### Searching among crystals of space group P-3m1 for a crystal with a chosen elastic constant C13

Calculations at the MACE-MPA-0+D3(BJ) level in MACE 0.3.16 are used here to find, one by one, which of 11 crystals of space group P-3m1 has an elastic constant C13 of 96.3 GPa, within 5.0 GPa. Listed here is mean nearest-neighbour distance for the candidates, as found in earlier calculations.

| candidate | mean nearest-neighbour distance (Å) |
|---|---|
| Hf2Se3S | 2.6204 |
| LuYAl2O6 | 1.9295 |
| Mg2Ga2Te2S3 | 2.4320 |
| Mg2Al2Te2S3 | 2.4229 |
| Ba2SrTi3O9 | 2.1499 |
| CaMg2Sb2 | 2.9067 |
| MoSeS | 2.4508 |
| Sr3ZrTi2O9 | 2.1266 |
| Zn3H4O5 | 1.3604 |
| LaYAl2O6 | 1.9496 |
| Mg2In2Te2S3 | 2.5666 |

For crystals of space group P-3m1, earlier results indicate that elastic constant C13 mostly falls where mean nearest-neighbour distance is larger. The search uses this to pick candidates.

The search begins with Hf2Se3S, which gives 10.6 GPa.

Since the result is too low, LaYAl2O6 is chosen next for its smaller mean nearest-neighbour distance of 1.9496 Å, and it gives 138.2 GPa.

From the last two results, a straight line points to a mean nearest-neighbour distance of about 2.1699 Å. Closest to that is Ba2SrTi3O9, with 2.1499 Å, which gives 98.8 GPa.

That matches 96.3 GPa closely enough, so the search stops after three runs.